Which share of Ti replaced by In brings the density of TiN (rock salt) to 7.707 g/cm³ within 0.100 g/cm³? Runs with PBEsol in VASP answer this. We can only run the calculations at 0, 25, 50, 75 and 100 %.

First run: 50 %, giving 7.125 g/cm³. The result is below the target. A single run cannot tell the direction, so the next one is at 100 %. It gives 8.511 g/cm³. The linear estimate is about 71 %. We use 75 %, the nearest setting, and obtain 7.774 g/cm³. That is close enough to 7.707 g/cm³. The search stops after three runs.